We search for the pressure that brings the minimum direct gap of CdPbS2 (P3m1) to 3.08 eV. The tolerance is 0.01 eV. All runs use PBE0 in PySCF 2.15.1. The crystal structures were relaxed beforehand with PBE. The settings available for runs are 0, 1.5, 3 and 4.5 GPa, and no others.

The first run, at 0 GPa, gives 3.22 eV. The first run at an extreme setting gave a value that was too high. This leaves settings on one side only. We therefore try 1.5 GPa. The result is 3.17 eV. A linear estimate from the last two runs points to about 4.2 GPa. We run at 4.5 GPa, the closest setting available. The result is 3.08 eV. That is within the tolerance. The search ends at 4.5 GPa, with 3.08 eV, after three runs.